Which pressure gives ZnSiAs2 (I-42d) a volume per atom of 20.57 Å³, to within 0.02 Å³? This is determined by calculations with PBEsol+D3 in GPAW 26.7.0. No settings other than 0, 0.5, 1, 1.5 and 2 GPa can be run.

At 0 GPa, the result is 20.89 Å³. The search moves to 0.5 GPa, because the value is too high and pressure lowers the volume per atom. At 0.5 GPa the result is 20.76 Å³. A linear estimate from the last two runs puts the target near 1.23 GPa. The next run is at 1 GPa, the closest setting available, and gives 20.64 Å³. The last two results, joined by a straight line, reach the target at about 1.29 GPa. At 1.5 GPa, the nearest available setting, the result is 20.52 Å³. The target, 20.57 Å³, lies between the results for 1 GPa and 1.5 GPa, which are adjacent settings. Both miss the tolerance. Closest: 1.5 GPa (20.52 Å³). A straight line between the two points gives about 1.29 GPa.